**A search over biaxial strain in the (001) plane for a target band gap of CsCdCl3 (cubic perovskite)**

At which biaxial strain in the (001) plane does CsCdCl3 (cubic perovskite) have a band gap of 1.706 eV, within 0.008 eV? We answer this question with PBE+D3 calculations in SIESTA. The calculations are possible at 0, +1, +2 and +3 % and at no other setting.

The first run, at +3 %, gives 1.604 eV.

I start at one end of the range, and the result falls short. This leaves settings on one side only. With +2 %, the value becomes 1.651 eV.

A straight line through the last two runs reaches the target at about +0.8 %. The nearest available setting is +1 %, which gives 1.702 eV.

Since the value is within the tolerance, the search ends.